For BiTeCl (P6_3mc), the band gap is to be brought to 0.973 eV, within 0.010 eV, by varying the biaxial strain in the (0001) plane. Calculations with PBE+D3(BJ) in VASP 6.6.1 supply the values. Only the settings 0, +1.5, +3 and +4.5 % can be computed.

At 0 %, the starting point, the result is 1.191 eV. A value too high at the extreme setting leaves settings on one side only. Of these, +1.5 % comes next. Its result is 1.075 eV.

The last two runs, joined by a straight line, meet the target near +2.8 %. Of the available settings, +3 % is closest. It gives 0.978 eV. This meets the tolerance. The search is complete.